The question is at which pressure the lattice parameter c of TaVO4 (Cmmm) reaches 3.0592 Å, within 0.0030 Å. Calculations with MACE-MPA-0 in MACE answer it. Each run must use one of the settings 0, 5, 10, 15 and 20 GPa.

Starting at 0 GPa gives a value of 3.1038 Å. The result up to now is too high. The relevant fact is that pressure usually shortens the lattice parameters. This points toward 5 GPa. At 5 GPa the value is 3.0895 Å.

By a linear estimate, the target lies near 15.6 GPa. The next run uses 15 GPa, which is nearest. It gives 3.0602 Å. The result matches the target of 3.0592 Å within the tolerance. The search stops after three runs.